The question here is which of 14 crystals that contain germanium has a band gap of 0.409 eV, within 0.100 eV. We calculate the band gap one candidate at a time with optB88-vdW in VASP 6.6.1. One thing to keep in mind is that the structures were relaxed with PBE before these calculations were done. Here is the mean atomic mass of each candidate, known before the search starts.

```
candidate    structure  mean atomic mass (u)
NiPdSiGe        P2_1/m                    66
ZrGeO4           P-4m2                    38
Si3Ge2SnN8          Pm                    33
Ni2SiGe         P2_1/m                    55
GeSnSe2            R3m                    87
Pt3IrSi3Ge          Pm                   117
Y2GeSnO7            Cm                    44
SiGe                Cm                    50
HfFe6Ge6        P6/mmm                    73
Ti2GeO6           C222                    29
NaSiGeN3            Cm                    28
Ge4Te2SeS         Pmm2                    82
Hf3CoPd2Ge3       Amm2                   114
Zr3GeO8         I4/mmm                    40
```

Among crystals that contain germanium, earlier results show that a higher mean atomic mass mostly comes with a smaller band gap. This guides which candidate we try next. First up is Pt3IrSi3Ge, with a band gap of 0.000 eV. With the value below the target, Hf3CoPd2Ge3 is tried next for its lower mean atomic mass of 114 u. The result is 0.000 eV. As the result falls short of the target, GeSnSe2, with a lower mean atomic mass of 87 u, is calculated next and gives 0.352 eV. That matches the target of 0.409 eV, and we can stop after three runs.